# SrClF (P4/nmm): adjusting biaxial strain in the (001) plane to reach a required band gap

Problem: determine the biaxial strain in the (001) plane that gives SrClF (P4/nmm) a band gap of 7.26 eV ± 0.01 eV. Method: HSE06@PBE, as run in GPAW. All calculations used structures previously relaxed with PBEsol. The admissible settings are -2.4, -1.2, 0, +1.2 and +2.4 %, and no values between them are computed.

The search starts at 0 %. The result there is 7.34 eV.

With the value above the target and no trend yet known, the next run is at -1.2 %. It yields 7.29 eV.

From a linear estimate based on the last two runs, the target should be reached at roughly -1.9 %. The nearest available setting is -2.4 %, so the next run is made there. It gives 7.26 eV.

Since this value is within the tolerance, no further run is needed. In total, the search took three runs.